Which of 10 crystals of space group P1 has an effective electron mass of 1.006 mₑ, within 0.050 mₑ? We calculate the effective electron mass for one candidate at a time, using PBEsol in SIESTA 5.4.2.

The table below lists the band gap of each candidate. These values come from earlier calculations.

```
candidate      band gap (eV)
Si22GeSn               0.382
Na3LiB4O8              4.506
Y2TaNbO8               2.599
Li2AlGaTe2Se2          2.049
Ga5InAs5P              0.302
In2CdSeS3              1.243
Mg3ZnCd2O6             1.284
ZrHf2Si3N8             2.555
HfSiCO6                4.548
Y2Sc2InN5              0.670
```

For crystals of space group P1, earlier results show that the band gap and the effective electron mass mostly rise together. So a larger band gap points to a larger effective electron mass. I chose candidates with this in mind.

First we calculate Y2Sc2InN5. It gives 0.338 mₑ.

That value is too low. We move to a larger band gap and take ZrHf2Si3N8, whose band gap is 2.555 eV. The result is 1.008 mₑ.

This is within the tolerance. So this crystal is the one, found after two runs.